This search goes through 14 crystals of three elements, one at a time, until one shows an effective electron mass of 0.304 mₑ within 0.010 mₑ. Method: PBE+D3(BJ) in Quantum ESPRESSO 7.5. Earlier calculations give the band gap of every candidate:

```
candidate,band gap (eV)
AlInO3 (R3m),0.6
Mg2CdCl6 (P-31m),4.2
B6PN5 (P-6m2),0.5
AlHO2 (Cmc2_1),5.5
SrH4O3 (Pmc2_1),4.5
ZnGeN2 (R-3m),0.8
ZnCdCl4 (C2/m),3.7
ZnSiO3 (C2/m),3.1
LiNO3 (R3m),2.5
AlCuCl4 (Cmmm),1.2
InAgCl4 (C2/m),1.8
Bi4Te3S3 (Cm),0.5
B2PN (Cmm2),0.6
AlCuBr4 (Cmmm),0.4
```

For crystals of three elements, earlier calculations found a larger effective electron mass mostly where the band gap is larger. The next candidate is picked on that basis. A first calculation for Mg2CdCl6 gives 0.484 mₑ. Since the value is too high, ZnCdCl4 is tried next for its smaller band gap of 3.7 eV. It gives 0.373 mₑ. A straight line through the last two results puts the target at a band gap of about 3.4 eV. Of those left, ZnSiO3 comes nearest (3.1 eV) and gives 0.363 mₑ. The value lies above the target. A smaller band gap is called for, and LiNO3, at 2.5 eV, gives 2.642 mₑ. The result for LiNO3 moved away from the target, against the rule of thumb, so the band gap is not all that counts. The search goes on. Since the value is too high, AlCuBr4 is tried next for its smaller band gap of 0.4 eV. It gives 0.299 mₑ. This is the crystal sought, and the search ends.